**Finding a given surface energy within films that contain chromium**

Among 13 films that contain chromium, one with a surface energy of 0.8 J/m², within 0.1 J/m², is sought. Each candidate gets a separate MACE-MPA-0 calculation in MACE. Earlier calculations provide these mean nearest-neighbour distances for the candidates:

| candidate | crystal structure | film | mean nearest-neighbour distance (Å) |
|---|---|---|---|
| Cr2MoGe6(001) | C222 | 6.7 Å | 2.657 |
| CrAgTe2(11-20) | R3m | 4.1 Å | 2.679 |
| Cr2AlC(10-10) | P6_3/mmc | 4.9 Å | 2.116 |
| TiCrC2(10-10) | R-3m | 5.1 Å | 1.916 |
| CrCo2Si(110) | Heusler | 7.9 Å | 2.374 |
| TaCrO4(110) | I4_1md | 4.7 Å | 1.891 |
| CrTe(10-10) | NiAs type | 10.7 Å | 2.829 |
| NaCrSe2(11-20) | R-3m | 5.7 Å | 2.581 |
| BaCr2As2(101) | I4/mmm | 11.5 Å | 2.605 |
| Nb2CrFe(110) | P4/mmm | 4.3 Å | 2.528 |
| CrAgS2(11-20) | R3m | 7.1 Å | 2.317 |
| CrFeAs(100) | P4/nmm | 5.4 Å | 2.433 |
| CrSi2(0001) | P6_222 | 8.5 Å | 2.425 |

Among films that contain chromium, earlier results link a larger mean nearest-neighbour distance to a lower surface energy in most cases. The search uses this. The first run, on TaCrO4(110), yields 1.2 J/m². A larger mean nearest-neighbour distance should lower the result, so Cr2AlC(10-10) (2.116 Å) follows and gives 2.7 J/m². Against the rule of thumb, Cr2AlC(10-10) lands further from the target. The mean nearest-neighbour distance alone does not decide the outcome, and the search continues. A larger mean nearest-neighbour distance should lower the result, so CrAgTe2(11-20) (2.679 Å) follows and gives 0.2 J/m². A linear estimate gives a mean nearest-neighbour distance of about 2.544 Å for the target. Among those left, Nb2CrFe(110) with 2.528 Å is closest, and its value is 2.0 J/m². The last two results, joined by a straight line, place the target at a mean nearest-neighbour distance of about 2.629 Å. BaCr2As2(101), at 2.605 Å, is nearest and gives 0.9 J/m². This is the crystal the search was looking for.